# Crystals that contain sulfur screened for a target band gap

Which of 13 crystals that contain sulfur has a band gap of 1.8 eV, within 0.1 eV? The band gap is calculated for one candidate at a time, with r2SCAN in VASP 6.6.1. Before the present calculations, all structures were relaxed with HSE06+D3. For all candidates, the mean atomic mass is known in advance:

```
candidate           mean atomic mass (u)
BiSb5Te3Se4S2 (P1)                   105
Bi2Te2S (R-3m)                       141
CS2 (Pbcn)                            25
WS2 (R3m)                             83
H4CSN2 (P-42_1m)                      10
Bi2Se2S (R-3m)                       122
Hf2TiSe5S (P3m1)                      92
H2C9S2I2N2 (P-1)                      27
H3C4S3N (P2_1/c)                      15
SnS2 (P6_3mc)                         61
Sb6Te3Se4S2 (P-1)                    100
Bi6Te3Se4S2 (Cm)                     134
SnS2 (R-3m)                           61
```

Earlier results for crystals that contain sulfur show that those with a higher mean atomic mass mostly have a smaller band gap. This guides the choice of the next candidate.

The first candidate is Bi6Te3Se4S2, and its band gap comes out as 1.3 eV.

The result falls short of the target. The next candidate therefore has a lower mean atomic mass: Bi2Se2S (122 u), which gives 0.7 eV.

The calculation for Bi2Se2S does not follow the rule of thumb, since it moved away from the target. The mean atomic mass alone is therefore not decisive, and the search continues. Since the value lies below the target, WS2 follows, with its lower mean atomic mass of 83 u. It yields 1.3 eV.

This is too low, so a crystal with a lower mean atomic mass is chosen next: SnS2 (P6_3mc), with a mean atomic mass of 61 u. It gives 1.8 eV.

With this value the target of 1.8 eV is met within the tolerance, and this crystal is taken as the one sought.